### Reaching a target volume per atom in NaI (rock salt) through the share of I replaced by H

To find the share of I replaced by H at which NaI (rock salt) has a volume per atom of 22.909 Å³ (within 1.000 Å³), I ran MS2 calculations in GPAW 26.7.0. We can run the calculations at 0, 25, 50, 75 and 100 % and at no other setting.

The first run is at 25 % and gives 30.784 Å³. The result lies above the target, so a second point is needed to find the direction. At 0 % the value is 33.491 Å³. A linear estimate from the last two points puts the target near 98 %. The closest setting that can be run is 100 %, and it gives 13.549 Å³.

From the last two runs, a linear estimate lands at about 53 %. At 50 %, the closest setting available, the result is 27.270 Å³. Linearly, the last two runs point to about 66 %. The nearest setting is 75 %, and the calculation there gives 22.303 Å³. That meets the target within the tolerance, and the search ends there.

The table below lists every run from the steps above in chronological order.

| share replaced (%) | volume per atom (Å³) |
|---|---|
| 25 | 30.784 |
| 0 | 33.491 |
| 100 | 13.549 |
| 50 | 27.270 |
| 75 | 22.303 |